This section determines the biaxial strain in the (11-20) plane for which the mean nearest-neighbour distance of GaInO3 (R3c) is 1.9799 Å within 0.0004 Å. All runs use PBEsol in Quantum ESPRESSO 7.5. Runs are available at -1.6, -0.8, 0, +0.8 and +1.6 % and at no intermediate or further settings.

The first calculation is done at 0 % and gives 1.9774 Å.

So far the result is too low. From physics, stretching a crystal usually moves its atoms apart. Accordingly, +1.6 % was run next, and it gave 1.9797 Å. This is sufficiently close to the target of 1.9799 Å, so the search ends after two runs.